At what pressure does the volume per atom of MgGeO2 (C2/m) reach 10.125 Å³, to within 0.100 Å³? This is answered with a series of rev-vdW-DF2 calculations in VASP. Calculations can be carried out only at 0, 5, 10 and 20 GPa, so any answer is restricted to these settings.

At 5 GPa, the initial run yields 11.399 Å³.

Because pressure lowers the volume per atom and the current value is too high, the workflow selects 10 GPa as the next setting. It returns 10.893 Å³.

A linear estimate from the last two results puts the target at roughly 17.6 GPa, so the next run is at 20 GPa. It gives 10.187 Å³.

At 20 GPa the result, 10.187 Å³, lies within tolerance of the target of 10.125 Å³, and the search ends after three runs.